For ZrSnTe4 (single layer), we search for the biaxial strain in its plane that gives a film height of 3.642 Å, within 0.007 Å. Each run uses PBE in GPAW. We pick the answer from -2, -1, 0, +1 and +2 %, because those are the only settings we can run.

We start at 0 % and get 3.574 Å. This is too low, and one run does not show which way to go, so we try +1 % next. It gives 3.541 Å.

A straight line through the last two runs reaches the target at about −2.1 %. The nearest available setting is −2 %, which gives 3.641 Å. That is within the tolerance, so no further runs are needed.